Our target is a volume per atom of 11.76 Å³ for Fe6Co6NiPt (P4mm), within 0.01 Å³. We vary the biaxial strain in the (100) plane and calculate each setting with PBE in the unnamed plane-wave code. Runs are available at -0.5, 0, +0.5 and +1 % and at no other setting, so the answer must be one of these.

We begin at 0 %, which gives 11.80 Å³. So far the result is too high. We know that stretching a crystal usually gives it more volume. This points us to -0.5 %, and the run there gives 11.76 Å³. This result meets the target within the tolerance, and the search ends.